Thickness of a film with (100) faces and the surface energy of Nb2CN (Imm2)

Calculations with SevenNet-0 in SevenNet 0.13.0 were run to find the thickness of a film with (100) faces that brings the surface energy of Nb2CN (Imm2) to 1.979 J/m², within 0.002 J/m². Calculations can only be run at 4.5, 6, 7.5 and 9 Å.

A first run at 9 Å results in 1.917 J/m². Because the opening run already used the outermost setting and came out too low, the search could move in one direction only. The next run used 6 Å, with the result 1.985 J/m².

Since the results at 6 Å and 9 Å bracket the target, 7.5 Å is tried next and gives 1.979 J/m². Since the result falls within the tolerance of the target, the search ends.